# Matching a wanted effective hole mass within crystals that contain germanium

Among 8 crystals that contain germanium, one with an effective hole mass of 0.245 mₑ, within 0.050 mₑ, is sought. Candidates are calculated one at a time with PBE in GPAW 26.7.0 with local orbitals. The structures used here are those relaxed with PBEsol.

Values of minimum direct gap for the candidates, taken from earlier calculations:

| candidate | structure | minimum direct gap (eV) |
|---|---|---|
| HfTiSiGeO8 | I-4m2 | 2.678 |
| Ge2SiN4 | Pm | 2.980 |
| ZrHfSiGeO8 | I-4m2 | 4.915 |
| Li4GeO4 | P-1 | 4.310 |
| Si14GeSn | P-42m | 0.379 |
| HfGeO4 | Cmmm | 1.468 |
| HfSiGeSnO8 | I-4m2 | 2.783 |
| ZrGeO4 | Cmmm | 1.205 |

In earlier results for crystals that contain germanium, the effective hole mass is mostly larger where the minimum direct gap is larger. Candidates are chosen accordingly.

Starting with ZrGeO4 gives 1.513 mₑ. The result is too high, so Si14GeSn follows, with a smaller minimum direct gap of 0.379 eV. It yields 0.210 mₑ. The result is within the tolerance, and this crystal is the one sought.